Objective: find the strain along [11-20] under uniaxial stress at which the volume per atom of ZrSe2 (CdI2 type) reaches 23.96 Å³, within 0.04 Å³. Method: PBE+D3(BJ) calculations in GPAW. Runs are available only at the following settings: -4.5, -3, -1.5 and 0 %.

At -3 %, the first result is 23.72 Å³.
Value so far: too low. Known behaviour: stretching a crystal usually gives it more volume. Next setting: 0 %, result 24.21 Å³.
The last two runs, joined by a straight line, give an estimate of about -1.5 %. The next run is at -1.5 %, the nearest setting available, and gives 23.95 Å³.
The target of 23.96 Å³ is met within tolerance, and the search stops here.